## Finding the pressure that brings TaPb2BiO6 (P4/mmm) to a chosen lattice parameter c

At which pressure does the lattice parameter c of TaPb2BiO6 (P4/mmm) reach 8.419 Å, within 0.007 Å? Calculations with PBEsol in VASP answer this. Each candidate setting must come from this list: 0, 2, 4, 6 and 8 GPa.

The search opens at 0 GPa with a result of 8.464 Å. So far the result is too high, and physics points the way: pressure usually shortens the lattice parameters. The search therefore tries 2 GPa and obtains 8.422 Å. This result lies close enough to the target of 8.419 Å, and the search ends after two runs.